The question is which of 8 crystals of three elements has a longitudinal speed of sound of 4.287 km/s, to within 0.100 km/s. To answer it, we calculate the longitudinal speed of sound candidate by candidate, using PBE in the unnamed plane-wave code. From earlier calculations we already know the volume per atom of each candidate. Here they are:

| candidate | structure | volume per atom (Å³) |
|---|---|---|
| ScInN2 | P4/nmm | 12.3 |
| Sc4AlN5 | R-3m | 10.9 |
| ZnCuO2 | P3m1 | 12.0 |
| Ga3In2N5 | R-3m | 11.0 |
| AgPtSn2 | P-3m1 | 22.5 |
| TaInO3 | R32 | 15.3 |
| AlGa6N7 | C2/m | 9.5 |
| HfSnO4 | C2/m | 14.3 |

Earlier results tell us something useful about crystals of three elements: when the volume per atom is larger, the longitudinal speed of sound is mostly lower. This guides which candidate we pick. We start with ScInN2. Its longitudinal speed of sound comes out as 7.170 km/s. That is too high, so next we try a crystal with a larger volume per atom: TaInO3, whose volume per atom is 15.3 Å³. It gives 4.325 km/s. This crystal matches the target of 4.287 km/s, so we are done after two runs.